### Tuning the lattice parameter c of ZrTiO4 (R-3m) by pressure

To find the pressure at which the lattice parameter c of ZrTiO4 (R-3m) comes to 16.61 Å within 0.01 Å, we ran PBEsol calculations in VASP. Only the settings 0, 3, 6 and 9 GPa were available for the runs.

At 0 GPa, the first calculation gave 16.80 Å.

Because pressure usually shortens the lattice parameters and the last result was too high, the next setting followed directly: 3 GPa. Its run gave 16.74 Å.

A straight line through the last two runs reached the target at about 9.5 GPa. The nearest available setting was 9 GPa, which gave 16.61 Å.

This was close enough to 16.61 Å, which ended the search after three runs.